The question is which share of Ti replaced by Nb brings the volume per atom of TiC (rock salt) to 10.711 Å³ within 0.060 Å³. It is answered by runs with PBEsol in Quantum ESPRESSO. Results can be obtained at 0, 25, 50, 75 and 100 % only.

The first run is at 0 % and gives 9.885 Å³. The first run used a setting at one end of the range. Its value was too low. Only settings on one side remain. The next run uses 25 %. It gives 10.196 Å³. The linear estimate from the last two runs is about 66 %. The next run uses the nearest available setting, 75 %, and gives 10.746 Å³. This matches the target of 10.711 Å³ within the tolerance. The search stops here.